# AlGa2P3 (I-4m2): reaching a target band gap by varying the biaxial strain in the (001) plane

Question: at which biaxial strain in the (001) plane does the band gap of AlGa2P3 (I-4m2) reach 1.87 eV, within 0.02 eV? Calculations with HSE06@PBE in GPAW answer it. Relaxation of the structures was done earlier, with PBEsol. Runs are available only at 0, +1, +2 and +3 %.

Starting at 0 % gives 2.26 eV. Since the first value was too high and came from an end setting, the search can only move one way. It moves to +2 %, which gives 2.02 eV.

A linear estimate from the last two runs puts the target at about +3.3 %. The next run is at +3 %, the nearest setting. Result: 1.87 eV. Result: +3 %, with 1.87 eV. This meets the target.